Using VASP with SCAN, we search for the biaxial strain in the (100) plane at which the minimum direct gap of Ga2Ru (Fddd) equals 1.27 eV, allowing 0.01 eV. All structures had been relaxed with r2SCAN before these calculations. Runs can be performed at -2, -1, 0 and +1 %, but not at any intermediate setting.

At +1 %, the first result is 1.20 eV. A value that is too low at an end setting leaves only one direction open. Moving that way, we try 0 % next and find 1.23 eV.

A straight line through the last two runs reaches the target at about −1.3 %. The nearest available setting, −1 %, gives 1.27 eV. The result falls within the tolerance, and no further runs are needed.